**Progress on screening crystals that contain gallium by band gap**

The task is to pick out, from 8 crystals that contain gallium, one with a band gap of 2.05 eV within 0.08 eV. The candidates are calculated singly with LAK in VASP 6.6.1. For the geometry, we relied on structures relaxed earlier with PBE+D3(BJ). Below is the mean atomic mass for every candidate, known before the search starts.

| candidate | mean atomic mass (u) |
|---|---|
| AlGa9In2Se3S9 (P31m) | 59 |
| GaIn3TeSe3 (Cm) | 97 |
| GaSbTeSe2 (R3m) | 95 |
| GaInSe2 (P-6m2) | 86 |
| GaTlSe2 (P-6m2) | 108 |
| LiGaH4O4 (P2/m) | 14 |
| Ga4Te2SeS (P3m1) | 81 |
| Ga2BiSb (P4mm) | 118 |

Earlier results for crystals that contain gallium show that those with a higher mean atomic mass mostly have a smaller band gap. We use this to guide the choice.

Our first calculation, for LiGaH4O4, gives 4.07 eV. The result is above the target, so the next pick has a higher mean atomic mass. That is AlGa9In2Se3S9, with 59 u, and it gives 2.06 eV. This is the one we were looking for, found after two runs.